The question was at which biaxial strain in the (0001) plane the minimum direct gap of LiTaO3 (R-3c) reaches 5.048 eV, within 0.030 eV. It was answered by calculations with HSE06@PBE in GPAW 26.7.0. All structures used here had first been relaxed with r2SCAN. The answer has to be looked for among 0, +1.5, +3 and +4.5 %, since runs are possible at these settings only.

A first run was made at 0 % and gave 5.207 eV. Since the first run already used an extreme setting and its value came out too high, the search could only continue in one direction. The next run was made at +3 %, which gave 4.985 eV.

A straight line through the last two runs reaches the target at about +2.1 %. The nearest available setting, +1.5 %, was run next and gave 5.139 eV. The search ended without a suitable setting. The results for +1.5 % and +3 %, which are neighbours among the available settings, enclose the target of 5.048 eV, yet both lie outside the tolerance. +3 % comes closest, at 4.985 eV, and linear interpolation between the two gives about +2.4 % for the target.